The aim was a minimum optical phonon frequency of 166.9 cm⁻¹ for Ru (hcp), to within 0.7 cm⁻¹, by adjusting the pressure. The calculations used GFN1-xTB in tblite. It should be said that the calculations are restricted to 0, 3, 6 and 9 GPa.

At 9 GPa, the calculation gives 171.5 cm⁻¹.

With the first run at the end of the available range giving a value that is too high, all remaining settings lie on one side of it. Of these, 6 GPa is tried next and gives 166.9 cm⁻¹. With the result inside the tolerance, the search stops at this point.